We look for a crystal among 12 crystals of space group R-3m whose lattice thermal conductivity at 300 K is 13.57 W/(m K), within 2.00 W/(m K). The lattice thermal conductivity at 300 K is calculated with PBEsol, using the unnamed plane-wave code, for one candidate after the other.

Earlier calculations give the transverse speed of sound for every candidate, as shown in the following table.

| candidate | transverse speed of sound (km/s) |
|---|---|
| Si3Ge3N8 | 6.2 |
| Zn2GaIn3O8 | 3.1 |
| SiGe5N8 | 5.4 |
| Sc2AlIn2N5 | 4.4 |
| Pb8Te4SeS3 | 1.9 |
| Mg2GaIn3O8 | 3.3 |
| Mg3ZnSi2O8 | 5.2 |
| Ge5SnN8 | 4.7 |
| Mg3ZnGe2O8 | 4.4 |
| SiGe | 3.8 |
| SnPb6Te7 | 1.9 |
| Zr3Ge3N8 | 3.5 |

In earlier results for crystals of space group R-3m, the transverse speed of sound and the lattice thermal conductivity at 300 K mostly rise together, so a higher transverse speed of sound points to a higher lattice thermal conductivity at 300 K. This guides the choice.

First, we calculate SiGe5N8. The result is 48.36 W/(m K). Since the result is above the target, we look for a lower transverse speed of sound. Zn2GaIn3O8, at 3.1 km/s, gives 13.39 W/(m K). With a result this close to 13.57 W/(m K), this crystal is the answer, found after two runs.